Search for a volume per atom target among crystals that contain tin

Problem: which of 14 crystals that contain tin has a volume per atom of 18.9 Å³ within 0.9 Å³? The volume per atom is calculated one candidate at a time with PBE in VASP. Known mean atomic mass of the candidates:

| candidate | structure | mean atomic mass (u) |
|---|---|---|
| GeSn2 | Fmmm | 103.3 |
| Sn3Te2O | P6mm | 104.6 |
| Si3Sn | Im-3m | 50.7 |
| SnH5 | F-43m | 20.6 |
| Sn2Te | Cm | 121.7 |
| Ga2SnO | P3m1 | 68.5 |
| Ge2Sn | P4/mmm | 88.0 |
| Sn3Te2 | I4/mmm | 122.3 |
| NbSnSe4 | P4mm | 87.9 |
| Sn5C | P3m1 | 100.9 |
| Sn2TeO3 | P-62m | 68.8 |
| SnO3 | Fm-3m | 41.7 |
| CuSn5 | P-6m2 | 109.5 |
| Sn3H | P-6m2 | 89.3 |

For crystals that contain tin, earlier results indicate that the volume per atom is mostly larger where the mean atomic mass is higher. The search uses this as a guide.

The first candidate is Ga2SnO, with a volume per atom of 20.6 Å³.

Since the value lies above the target, Si3Sn is chosen for its lower mean atomic mass of 50.7 u. It yields 19.5 Å³.

This crystal is the one sought, and the search ends after two runs.